# Finding a crystal with a target mean nearest-neighbour distance among crystals of space group P-6m2

The task is to find, among 13 crystals of space group P-6m2, a crystal with a mean nearest-neighbour distance of 2.1277 Å within 0.0200 Å. We calculate one candidate after another with PBEsol, using Quantum ESPRESSO. The following table gives the mean atomic mass for each candidate, which is known before the search.

```
candidate  mean atomic mass (u)
Sc4CdPb                      83
CrFe3                        55
VMo2N3                       47
ScV2IN2                      50
Fe3Co4Ni                     58
HfRuN2                       77
V3Pt2Re3                    138
Zr2HfNbN4                    64
Co3Ag                        71
Ni2PBr                       57
HfNb2WN4                     76
Y2GaInSe6                    84
LiO                          11
```

Earlier results for crystals of space group P-6m2 show that those with a higher mean atomic mass mostly have a larger mean nearest-neighbour distance. I use this to guide the choice.

The search opens with Zr2HfNbN4, which gives 2.2309 Å. Since the last value is too high, the next candidate is CrFe3, with a lower mean atomic mass of 55 u. We obtain 2.3926 Å. The result for CrFe3 moves away from the target, against the rule of thumb, so the mean atomic mass is not all that counts. We continue the search. With the result above the target, we turn to a lower mean atomic mass. The candidate LiO has a mean atomic mass of 11 u and gives 1.7895 Å. From a linear estimate based on the last two results, we expect the target near a mean atomic mass of 36 u. The nearest remaining candidate is VMo2N3, at 47 u, which yields 2.1082 Å. The result falls within the tolerance, so this is the crystal the search is after.